At what strain along [11-20] under uniaxial stress does the transverse strain of CuCSN (R3m) come to -0.40 %, within 0.04 %? This is settled by calculations with VASP 6.6.1 using HSE06. It should be kept in mind that the available settings are limited to -1.6, -0.8, +0.8 and +1.6 %.

The search begins at -1.6 %, where the result is 0.32 %.

The result so far was too high, and since a crystal that is stretched in one direction usually shrinks across it, the next run used +0.8 %, which gave -0.20 %.

The last two results, joined by a straight line, point to a setting of about +1.72 %. The nearest one, +1.6 %, gives -0.39 %.

Since this meets the target of -0.40 % within the tolerance, the search ended here, having required three runs in all.